**Setting the biaxial strain in the (001) plane so that AlAs (rock salt) has the required volume per atom**

We seek the biaxial strain in the (001) plane at which AlAs (rock salt) has a volume per atom of 18.0 Å³ (tolerance 0.1 Å³). The volume per atom is calculated with PET-OMAD-S, using UPET. Restrict the search to -3, -1.5, 0, +1.5 and +3 %, since these are the only settings at which runs can be carried out.

The first run, at +1.5 %, gives 18.5 Å³.

At present the value is too high. It is known that stretching a crystal usually gives it more volume, so the search moves to 0 %. This gives 18.0 Å³. This is within the tolerance of the target, so the search ends here.